To find the strain along a shortest lattice vector under uniaxial stress at which the electron affinity of WMoS4 (single layer) comes to 4.173 eV within 0.010 eV, we ran LAK calculations in VASP. Structure relaxation had been done in advance, with PBEsol. Only the settings -2, -1, 0, +1 and +2 % were available for the runs.

At +1 %, the first calculation gave 4.107 eV. Too low. With only one point the direction was unclear, so we ran a second calculation at 0 %, which gave 4.047 eV.

A linear estimate from the last two runs gave about +2.1 %. At +2 %, the nearest available setting, the result was 4.166 eV. It lay within the tolerance, and the search stopped there.